I look among 13 crystals of space group I-4m2 for one with a volume per atom of 30.91 Å³ within 0.70 Å³, calculating each candidate in turn with PBE in GPAW. Below, the candidates are listed with their known mean atomic mass.

```
candidate   mean atomic mass (u)
AlB2AsP2                      31
GaGeBiTe4                    123
AlIn2P3                       58
ZrHfGe2O8                     45
Si3GeSn2                      66
WGeO4                         53
MnTe                          91
Ga2InSb2As                    95
Ge4TeSeS2                     70
CaMgNF                        24
Zn2CdS3                       57
ZrHfTi2N4                     53
RbFeNiAs2                     70
```

Among crystals of space group I-4m2, those with a higher mean atomic mass have mostly shown a larger volume per atom in earlier results. I relied on this when selecting candidates.

1. For RbFeNiAs2, the first candidate, I get 21.15 Å³.
2. The last result falls short, so I turn to Ga2InSb2As, whose mean atomic mass of 95 u is higher. This gives 29.85 Å³.
3. To bring the value up, I pick GaGeBiTe4, with a higher mean atomic mass (123 u), and get 30.89 Å³.

So this crystal is the one I was looking for, found after three runs.